Finding a crystal with a given longitudinal speed of sound among crystals of three elements

Among 10 crystals of three elements, I searched for one whose longitudinal speed of sound is 3.6 km/s to within 0.1 km/s. Each candidate was calculated separately with SevenNet-l3i5 in SevenNet. The table below gives the mean nearest-neighbour distance of each candidate, taken from earlier calculations.

```
candidate      structure  mean nearest-neighbour distance (Å)
Mo3AsP2              R32                                2.478
Co2Ni3Si10          Immm                                2.320
AlGa3O6               R3                                1.924
Ga2CO              P-6m2                                2.045
Zr3InN4            Pm-3m                                2.325
GaAlP2             P-4m2                                2.377
CoPd2Rh             C2/m                                2.683
VCoSi       half-Heusler                                2.359
Ag2SiSe3          Cmc2_1                                2.403
LaZnPt4             Cmmm                                2.732
```

To choose among the candidates, I rely on earlier results for crystals of three elements, which show that those with a larger mean nearest-neighbour distance mostly have a lower longitudinal speed of sound. I began with CoPd2Rh, whose longitudinal speed of sound I calculated as 5.1 km/s. To bring the value down, I picked LaZnPt4, with a larger mean nearest-neighbour distance (2.732 Å), and got 3.7 km/s. For LaZnPt4 I obtained 3.7 km/s, which meets the target. In total I needed two runs.